**Setting the mean nearest-neighbour distance of BaAlGe (P-6m2) by varying the biaxial strain in the (0001) plane**

We search for the biaxial strain in the (0001) plane that sets the mean nearest-neighbour distance of BaAlGe (P-6m2) to 2.899 Å within 0.002 Å. Each run uses PBE in GPAW. Calculations are available only at 0, +0.75, +1.5 and +2.25 %.

We begin with +2.25 %, which gives 2.944 Å. The result to date is too high. The next step follows from the fact that stretching a crystal usually moves its atoms apart. Setting +1.5 % gives 2.929 Å.

A straight line through the last two runs reaches the target near 0.00 %. The nearest available setting is 0 %. It gives 2.900 Å. This is within the tolerance, so no further run is needed.